Which of 11 crystals that contain magnesium has a minimum direct gap of 4.313 eV, within 0.100 eV? We calculated the minimum direct gap one candidate at a time with PBEsol in VASP 6.6.1. We took structures that had already been relaxed with PBE. We already had the mean atomic mass of each candidate, listed here.

| candidate | mean atomic mass (u) |
|---|---|
| MgZn3CdO5 (R3m) | 41 |
| MgZnSn2O6 (R3) | 42 |
| Mg4Sb2O9 (P-3c1) | 32 |
| MgZn3Se2S2 (Pm) | 55 |
| MgZn5Cd2Te8 (P3m1) | 100 |
| La4MgS6O (P6_3mc) | 66 |
| Li6MgO4 (P6_3mc) | 12 |
| MgF2 (Pa-3) | 21 |
| YMgScO4 (Aem2) | 32 |
| MgZn5Sn2Te8 (P3m1) | 101 |
| Mg2TiGeO6 (R3) | 27 |

For crystals that contain magnesium, earlier results show a smaller minimum direct gap mostly where the mean atomic mass is higher, so this trend guides the search.

For Mg2TiGeO6, the first candidate, the minimum direct gap is 3.187 eV.

This is too low, so we turned to a crystal with a lower mean atomic mass: Li6MgO4, whose mean atomic mass is 12 u, gives 4.248 eV.

Li6MgO4 gives 4.248 eV, which meets the target of 4.313 eV after two runs.